At which biaxial strain in the (11-20) plane does the minimum direct gap of AlGa2As2P (P3m1) come to 1.256 eV, within 0.030 eV? This is determined below with SCAN in VASP. The settings considered here are restricted to -1.5, -0.75, 0, +0.75 and +1.5 %.

The first run, at 0 %, yields 1.337 eV.

The value is too high. To determine which way the setting should be changed, a further run is performed at -0.75 %, which gives 1.361 eV.

The previous step was in the wrong direction. The next run is therefore made at +0.75 %, on the opposite side, and gives 1.206 eV.

No setting was found that meets the target. The results for 0 % and +0.75 %, which are adjacent, enclose 1.256 eV, yet both lie outside the tolerance. The nearest value, 1.206 eV, is obtained with +0.75 %, and a straight line between the two results reaches the target at roughly +0.46 %.